Using PBEsol in VASP 6.6.1, we search for the biaxial strain in the (10-10) plane that gives CaAuAs (P6_3/mmc) a volume per atom of 22.4 Å³, within 0.1 Å³. At settings other than -1, 0, +1 and +2 %, no runs could be done.

A first run at 0 % results in 21.8 Å³.
Up to this point the value was too low. It is known that stretching a crystal usually gives it more volume, so the search moved to +2 % and obtained 22.4 Å³.
The difference from the target is within the tolerance, and the search was complete after two runs.